**A worked search through crystals of space group C2/m that contain bromine for a given density**

The task is to find which of 9 crystals of space group C2/m that contain bromine has a density of 5.41 g/cm³, within 0.10 g/cm³. For this, the density of one candidate after another is calculated with PET-OMat-S+D3(BJ), using UPET. The table below gives the known mean atomic mass of all candidates.

```
candidate	mean atomic mass (u)
TeBr	104
GaAuBr4	98
MgZnBr4	68
ScAuBr4	94
NbBiBr8	94
Mg2SnBr6	72
Bi4AsSe4Br	131
Bi4BrNO4	99
Li4BrCl3	27
```

For crystals of space group C2/m that contain bromine, the mean atomic mass and the density have mostly risen together in earlier results: a higher mean atomic mass went with a higher density. The next candidate is chosen on this basis. A value of 4.81 g/cm³ is obtained for NbBiBr8, the first candidate. The value is too low. The next candidate is therefore TeBr, whose mean atomic mass of 104 u is higher, and 5.35 g/cm³ is found for it. With this crystal the target is reached, so no further candidates need to be calculated.